We are given 12 point defects in crystals that contain aluminium and wish to find one whose substitution energy lies within 0.200 eV of 2.589 eV. The substitution energy is computed for a single candidate at a time, with PBEsol in VASP.

The table below gives the distance to the site's neighbours of each candidate, taken from earlier calculations.

```
candidate    crystal structure                      defect  mean distance to neighbours (Å)
Al2Ga2InAs5                R3m  Sn-doped, cell of 30 atoms                           2.6243
YAl2Ru3                 P6/mmm  Sb-doped, cell of 36 atoms                           2.5716
Al2CdS4                    I-4  Zn-doped, cell of 35 atoms                           2.3144
Ta2AlC                P6_3/mmc  Ge-doped, cell of 32 atoms                           2.9454
ZrAl3               Cu3Au type  Hf-doped, cell of 32 atoms                           2.8709
HfAl3                   I4/mmm  Si-doped, cell of 32 atoms                           2.8632
MgAl2C2                  P-3m1  Sn-doped, cell of 30 atoms                           2.2091
Sc5AlN6                   C2/m  Hf-doped, cell of 24 atoms                           2.1900
Sc2Al3InN6                P31m  Ge-doped, cell of 36 atoms                           2.4099
Al2AsPO8                   I-4  Hg-doped, cell of 24 atoms                           2.1445
Al3Co               Cu3Au type  Pb-doped, cell of 32 atoms                           2.8067
ScAlN2                    R-3m  Sn-doped, cell of 28 atoms                           2.1659
```

Earlier results for point defects in crystals that contain aluminium show that those with a larger distance to the site's neighbours mostly have a lower substitution energy. We use this to guide the choice.

1. The search opens with Si-doped HfAl3, which gives 0.001 eV.
2. The target has not been reached, and so the next choice is Sb-doped YAl2Ru3, with a smaller distance to the site's neighbours (2.5716 Å). This gives 0.447 eV.
3. Since the value is too low, we choose Zn-doped Al2CdS4, with a smaller distance to the site's neighbours of 2.3144 Å, and obtain 2.598 eV.

That matches the target of 2.589 eV, so this crystal is the one sought.